For Cu4SiGeTe6 (Cm), which biaxial strain in the (100) plane brings the volume per atom to 26.08 Å³, within 0.04 Å³? We calculate it with HSE06, using the unnamed code. The available runs are at -2.4, -1.6, -0.8 and 0 % only.

We start at 0 % and get 26.69 Å³.

We are too high at the moment. We know that stretching a crystal usually gives it more volume. That points to -0.8 %, which gives 26.40 Å³.

Fit a straight line to the last two results and the target lands at roughly -1.68 %. At -1.6 %, the nearest setting, we get 26.11 Å³.

That is within the tolerance, so the search stops here.